### Which pressure yields the wanted mean nearest-neighbour distance in Ti2Sn (P6_3/mmc)

At what pressure does the mean nearest-neighbour distance of Ti2Sn (P6_3/mmc) reach 2.7139 Å, within 0.0030 Å? Calculations with PBEsol in VASP answer this. Runs are possible only at 0, 2.5, 5, 7.5 and 10 GPa.

The first run, at 0 GPa, gives 2.7332 Å.

The result is too high, and pressure usually brings the atoms closer together. So 5 GPa is the next setting. It yields 2.6997 Å.

A straight line through the last two runs reaches the target near 2.9 GPa. The nearest available setting is 2.5 GPa, which gives 2.7158 Å.

The target is 2.7139 Å, and this result lies within the tolerance. We stop here.